This section describes a search among 13 crystals that contain cadmium for one whose band gap equals 1.2 eV, within 0.1 eV. Each candidate is calculated individually with HSE06 in the unnamed code. The geometries were taken from an earlier relaxation carried out with PBE. The known values of mean atomic mass for the candidates are given below.

\begin{tabular}{lrr}
\hline
candidate & structure & mean atomic mass (u) \\
\hline
Zn2Cd2GePbO8 & Pmm2 & 55 \\
Cd5Te4Se & R3m & 115 \\
CdHgS2 & Pmn2\_1 & 94 \\
Zn2Ga2CdO6 & R3m & 44 \\
ZnCdBi4 & F222 & 169 \\
Zn2In2CdO6 & R3m & 52 \\
ZnCdGeO4 & Pmma & 45 \\
CdHgS2 & R3m & 94 \\
CdNi3Ge4O8 & Pm & 44 \\
ZnCdSeS & P3m1 & 72 \\
KCdCO3F & P-6m2 & 33 \\
Zn2Al2CdO6 & R3m & 36 \\
CdPbS2 & I4/mcm & 96 \\
\hline
\end{tabular}

Earlier results for crystals that contain cadmium show that those with a higher mean atomic mass mostly have a smaller band gap. This relation is used to guide the choice of candidates. The first calculation is carried out for Zn2Al2CdO6 and yields a band gap of 2.2 eV. As the result is too high, a candidate with a higher mean atomic mass is taken next. For ZnCdSeS (72 u), the calculation gives 1.6 eV. Fitting a straight line to the last two points gives a mean atomic mass of roughly 96 u for the target. Among the candidates left, CdPbS2, with 96 u, is closest. Its result is 0.5 eV. As the result is too low, a candidate with a lower mean atomic mass is taken next. For CdHgS2 (Pmn2_1) (94 u), the calculation gives 1.2 eV. This crystal meets the criterion, and no further candidates need to be examined.